# Finding the biaxial strain in the (001) plane that gives Cu2SiS3 (Cmc2_1) a chosen density

Our task is to find the biaxial strain in the (001) plane at which Cu2SiS3 (Cmc2_1) has a density of 4.06 g/cm³, within 0.01 g/cm³. Calculations with SevenNet-l3i5, run in SevenNet, will answer it. Only the settings -3, -2, -1 and 0 % are open to calculation, and no values in between can be tried.

We begin at 0 % and obtain 3.91 g/cm³. So far the value is too low. Physics gives a clear hint here: stretching a crystal usually lowers its density. Following that hint, we move to -1 % and obtain 3.96 g/cm³. Drawing a straight line through the last two results, we expect the target at roughly -3.0 %. We run at -3 %, the closest available setting, and obtain 4.06 g/cm³. This meets the tolerance, and no further runs are needed.

The following table summarizes each run described so far, keeping the order in which they were made.

```
strain (%)  density (g/cm³)
0                      3.91
-1                     3.96
-3                     4.06
```